# Density of ZnS (P6_3mc) as a function of biaxial strain in the (0001) plane

Task: find the biaxial strain in the (0001) plane that brings the density of ZnS (P6_3mc) to 4.039 g/cm³ (tolerance 0.006 g/cm³). Method: Stillinger-Weber, program: LAMMPS. Admissible settings: -1.6, -0.8, 0, +0.8 and +1.6 %. No intermediate values can be computed.

First run: 0 %, result 4.097 g/cm³.

With the value too high, the next setting is chosen on the side indicated by physics: stretching a crystal usually lowers its density. This gives +0.8 %, with the result 4.068 g/cm³.

From the last two runs, a straight line puts the target near +1.60 %. Taking the closest setting, +1.6 %, gives 4.039 g/cm³.

This meets the target: at +1.6 %, the value is 4.039 g/cm³. The search took three runs.

The following table gives all runs in chronological order.

| strain (%) | density (g/cm³) |
|---|---|
| 0 | 4.097 |
| 0.8 | 4.068 |
| 1.6 | 4.039 |